At which biaxial strain in the (0001) plane does the minimum direct gap of AlBAsN (R3m) come to 1.370 eV, within 0.010 eV? Calculations with mBJ, performed in VASP 6.6.1, are used to answer this. The crystal structures used here had previously been relaxed with PBEsol. Only the following settings can be evaluated: -3, -2, -1 and 0 %.

At -3 %, the initial run gives 1.244 eV. With the first run at the limit of the range giving too low a value, the remaining settings all lie on one side of it. Of these, -2 % is taken next. The result is 1.368 eV. This meets the tolerance, and the search is complete after two runs.